To find out which share of Zn replaced by Hg gives ZnCd3S4 (Cm) a lattice parameter b of 4.109 Å, within 0.006 Å, we carry out a series of PBEsol calculations in VASP 6.6.1. Calculations are available only at the following settings: 0, 33.3, 66.7 and 100 %.

At 100 %, the first run gives 4.142 Å. Starting at the limit of the range, the first run gave too high a value. The remaining settings all lie on one side of it. Of these, 33.3 % comes next. Its run gives 4.068 Å. The last two runs, joined by a straight line, suggest about 70 %. We therefore try 66.7 %, the nearest available setting, which gives 4.107 Å. This is close enough to 4.109 Å to end the search, which took three runs in total.